The aim is to find the biaxial strain in the (010) plane at which the minimum direct gap of Mg2SiGeO6 (Cc) reaches 5.421 eV, within 0.005 eV. This is determined with HSE06@PBE calculations in GPAW. The crystal structures had been relaxed with PBEsol before these calculations. Runs are available at -2.4, -1.2, 0, +1.2 and +2.4 % and at no intermediate or further settings.

At 0 %, the first calculation gives 5.396 eV. This is too low. Since one run does not show which direction to go, a second run is made at -1.2 %. It gives 5.420 eV. This is sufficiently close to the target of 5.421 eV, so the search ends after two runs.